Identification of a crystal with a specified band gap among crystals that contain lead

This section describes a search among 8 crystals that contain lead for a band gap of 0.48 eV, with a tolerance of 0.05 eV. Calculations are performed with PBEsol in GPAW 26.7.0, one candidate at a time. The crystal structures used here had been relaxed beforehand with r2SCAN. For all candidates, the mean atomic mass is available in advance, as listed below.

| candidate | structure | mean atomic mass (u) |
|---|---|---|
| Ge2PbTe3 | Immm | 122.5 |
| Ta3Ge2PbC2 | Cmm2 | 114.9 |
| Ba4SnPbO8 | Cmmm | 71.7 |
| TaPb2BiO6 | Pmm2 | 90.0 |
| ZnPbTe2 | R-3m | 131.9 |
| Sn3Pb | I-42d | 140.8 |
| GePb2O6 | C222 | 64.8 |
| WPb3S6 | Fm-3m | 99.8 |

The choice of candidates is guided by earlier results for crystals that contain lead, in which a higher mean atomic mass mostly goes with a smaller band gap.

As the first candidate, Ba4SnPbO8 is calculated, and its band gap comes out as 1.83 eV. This result is above the target, so a crystal with a higher mean atomic mass is taken next: Ge2PbTe3, whose mean atomic mass is 122.5 u. It gives 0.50 eV. This is within the tolerance around the target of 0.48 eV, so this crystal is the one sought. The search is ended after two runs.